## Search among crystals that contain titanium for a given bulk modulus

Sought: which of 15 crystals that contain titanium has a bulk modulus of 276.6 GPa, within 9.0 GPa. The bulk modulus is calculated with MACE-MPA-0+D3(BJ) in MACE 0.3.16, one candidate at a time.

Earlier calculations give the following values of volume per atom for the candidates.

<table>
<tr><th>candidate</th><th>volume per atom (Å³)</th></tr>
<tr><td>TiSiO4 (F-43m)</td><td>20.7</td></tr>
<tr><td>TiNbI8 (C2)</td><td>36.6</td></tr>
<tr><td>Ba2TiPbO6 (Amm2)</td><td>14.8</td></tr>
<tr><td>Hf2TiSe3S3 (P3m1)</td><td>21.8</td></tr>
<tr><td>SrTiO3 (R3m)</td><td>12.1</td></tr>
<tr><td>Sr2TiSnO6 (Fm-3m)</td><td>12.7</td></tr>
<tr><td>Mg4TiSnO8 (P2/m)</td><td>10.8</td></tr>
<tr><td>MgHfTiO5 (Amm2)</td><td>12.4</td></tr>
<tr><td>ZrTiSe2S2 (P3m1)</td><td>21.6</td></tr>
<tr><td>Ti2CO6 (C2)</td><td>13.4</td></tr>
<tr><td>Ca2TiSnO6 (Fm-3m)</td><td>12.4</td></tr>
<tr><td>TiPtSe2S2 (P2/m)</td><td>19.5</td></tr>
<tr><td>TiO2 (fluorite)</td><td>9.2</td></tr>
<tr><td>TiSi3O8 (P2/m)</td><td>8.5</td></tr>
<tr><td>ZrTiNi2Ge2 (P-4m2)</td><td>15.6</td></tr>
</table>

Among crystals that contain titanium, a larger volume per atom has mostly gone with a lower bulk modulus in earlier results. The choice is guided by this.

The search starts with TiNbI8, for which a bulk modulus of 12.8 GPa is obtained. The value lies below the target. A smaller volume per atom is therefore sought, and Sr2TiSnO6, at 12.7 Å³, gives 162.4 GPa. Too low. Next comes TiSi3O8, whose volume per atom is smaller (8.5 Å³). Result: 273.6 GPa. This crystal is the one sought, and the search ends.